Among 12 crystals of space group I-42m that contain oxygen, a crystal with a density of states near the Fermi level of 0.35 states/eV per atom, within 0.01 states/eV per atom, was sought by calculating the density of states near the Fermi level of one candidate after another with PBEsol in VASP. For each candidate, the volume per atom had already been calculated. These values are as follows.

```json
[
  {"candidate": "SrCaTa2O6", "volume per atom (Å³)": 12.623},
  {"candidate": "LaYTi2O6", "volume per atom (Å³)": 11.553},
  {"candidate": "VAu3O4", "volume per atom (Å³)": 14.941},
  {"candidate": "VAu4O4", "volume per atom (Å³)": 14.875},
  {"candidate": "NaScRu2O6", "volume per atom (Å³)": 10.877},
  {"candidate": "KScRu2O6", "volume per atom (Å³)": 11.204},
  {"candidate": "Cu3BiO4", "volume per atom (Å³)": 11.537},
  {"candidate": "RbScNb2O6", "volume per atom (Å³)": 12.194},
  {"candidate": "ZrTi2PbO6", "volume per atom (Å³)": 11.431},
  {"candidate": "KLaNb2O6", "volume per atom (Å³)": 12.793},
  {"candidate": "KNb2AlO6", "volume per atom (Å³)": 11.601},
  {"candidate": "LaYFe2O6", "volume per atom (Å³)": 10.779}
]
```

Earlier results for crystals of space group I-42m that contain oxygen show that those with a larger volume per atom mostly have a lower density of states near the Fermi level, and this trend guided the choice. The first candidate is Cu3BiO4, whose density of states near the Fermi level comes out as 0.66 states/eV per atom. Since the value exceeds the target, the next candidate is VAu4O4, whose volume per atom is larger at 14.875 Å³. Its result is 0.35 states/eV per atom. This crystal is therefore the one that was sought, and the search ended there.